We seek the pressure for which the calculated effective hole mass of MgH2 (rutile) equals 0.956 mₑ within 0.004 mₑ. All runs use PBE in GPAW 26.7.0. The admissible settings are 0, 4, 8 and 16 GPa, and no values between them are computed.

We begin at 0 GPa, which yields 0.997 mₑ. An extreme setting was used first, and the value it produced is above the target. Because no setting lies further out, the search proceeds inward to 8 GPa, which gives 0.956 mₑ. This meets the target of 0.956 mₑ within the tolerance. The search is complete.